Calculations with PBEsol in VASP are used to find at which strain along [010] under uniaxial stress the density of Pt8SeS7 (P1) comes to 11.251 g/cm³, within 0.005 g/cm³. The available settings are -1.6, -0.8, 0, +0.8 and +1.6 %. No other settings can be run.

The search begins at 0 %, which gives 11.296 g/cm³. The current result is too high. It is known that stretching a crystal usually lowers its density. This points to +0.8 %, which gives 11.272 g/cm³.

A straight line through the last two runs reaches the target at about +1.50 %. The nearest available setting is +1.6 %. It gives 11.248 g/cm³. This lies within the tolerance. The search stops here, after three runs.

Table of all runs, in the order carried out:

| strain (%) | density (g/cm³) |
|---|---|
| 0 | 11.296 |
| 0.8 | 11.272 |
| 1.6 | 11.248 |